### The volume per atom of Ti2AlCu (Cmmm) versus the pressure, and where it meets the target

Using PBEsol in VASP, I searched for the pressure at which Ti2AlCu (Cmmm) has a volume per atom of 14.54 Å³, within 0.03 Å³. Settings other than 0, 2, 4 and 6 GPa could not be run, so only those values are covered.

The first run, at 0 GPa, gives 14.76 Å³.

The value so far is too high. Since pressure lowers the volume per atom, the next setting to try is 2 GPa, which gave 14.54 Å³.

That matches 14.54 Å³ within tolerance, so the search is done.